### Matching a target strain normal to the plane in LaRhGe3 (I4mm) by varying the biaxial strain in the (110) plane

Which biaxial strain in the (110) plane gives LaRhGe3 (I4mm) a strain normal to the plane of 2.894 %, within 0.300 %? To find out, we ran r2SCAN calculations in VASP at several settings. The available settings for this search are -3, -1.5, +1.5 and +3 %, so the answer has to be taken from these alone.

The first run, at +3 %, gives -2.239 %. Because a crystal that is stretched in a plane usually gets thinner across it, a result that is too low tells us which side of the range to try next. We therefore choose -1.5 % and obtain 1.337 %. Based on a linear estimate through the last two runs, the target should lie at about -3.5 %. At -3 %, the nearest available setting, the result is 2.891 %. Since this matches the target of 2.894 % within the tolerance, no further runs are needed.